Here we search for one setting. What biaxial strain in the (001) plane brings the density of Mo2TeSe2S (P2_1/m) to 6.66 g/cm³? We accept any result within 0.02 g/cm³. The runs use VASP with r2SCAN+D3(BJ). We can only run the calculation at a fixed set of settings. These are -1.2, 0, +1.2 and +2.4 %.

We begin with a run at 0 %. It returns 6.55 g/cm³. Physics tells us that stretching a crystal usually lowers its density. The value is too low, so we step to -1.2 %. The result is 6.65 g/cm³. That is within the tolerance, so the search ends.